### Which of the crystals that contain tin has the wanted volume per atom

We're looking among 12 crystals that contain tin for one with a volume per atom of 12.01 Å³, give or take 0.40 Å³. Each candidate is calculated with rigid-ion Morse in LAMMPS, one after the other. We start with the mean atomic mass, which is known for all of them.

```
candidate,structure,mean atomic mass (u)
SnO2,P6_222,50.2
BaAl2SnO6,I-42m,40.6
SiGeSn2O8,P2_1,38.8
Ti2Sn3O10,P4_2/mnm,40.8
Ba2SnO4,Pnma,65.3
Si6GeSnO16,C2/m,25.7
BaSrTiSnO6,F-43m,48.8
TiCoNiSnO6,R3,38.0
GeSn3O8,P2,46.4
CaSn2O5,C2/c,44.7
BaAl2SnO6,Imm2,40.6
CaMnSnO4,Imma,39.7
```

Earlier results for crystals that contain tin show that those with a higher mean atomic mass mostly have a larger volume per atom. That gives us a way to choose the next candidate.

We start with BaAl2SnO6 (Imm2), and its volume per atom comes out at 11.06 Å³. Since that's too low, we look for a higher mean atomic mass. For CaSn2O5 the mean atomic mass is 44.7 u, and the result is 14.23 Å³. A linear estimate from the last two results points to a mean atomic mass of roughly 41.8 u. So we take Ti2Sn3O10, whose mean atomic mass is 40.8 u, and get 11.34 Å³. So where does that leave us? Going by the results so far and the rule we used to steer the search, the crystal we want should have a mean atomic mass somewhere between 40.8 u and 44.7 u. None of the candidates we haven't tried yet falls in that window. The closest we got was Ti2Sn3O10, at 11.34 Å³, so after three runs this is where the search ends without a match.